At which biaxial strain in the (10-10) plane does HfTi2Pb3O9 (P-3m1) have a density of 8.96 g/cm³, to within 0.02 g/cm³? Calculations with PBE in Quantum ESPRESSO are used to answer this. Runs are possible only at the following settings: -3, -2, -1 and 0 %.

The search begins at 0 %, which gives 8.68 g/cm³. So far the result is too low. It is known that stretching a crystal usually lowers its density. Following this, the search moves to −2 % and obtains 8.92 g/cm³. Next comes −3 %, further along the same direction, because the last step was too small. The result is 9.03 g/cm³. Neither −3 % nor −2 % is close enough, although these neighbouring settings give results on either side of 8.96 g/cm³. Of the two, −2 % is closer, at 8.92 g/cm³. A linear estimate between them reaches the target at roughly −2.4 %.